Aim of these runs: find the pressure at which the mean nearest-neighbour distance of ScInN2 (R3m) comes to 2.097 Å within 0.002 Å. Method: PET-MAD-S 1.6, program: UPET. Runs are possible at 0, 2.5, 5 and 10 GPa only, so I have to work with those points.

The first setting I try is 0 GPa. Result: 2.120 Å. The value so far is too high. Since pressure usually brings the atoms closer together, I moved to 5 GPa, which gives 2.096 Å. The result matches the target of 2.097 Å closely enough, so I end the search.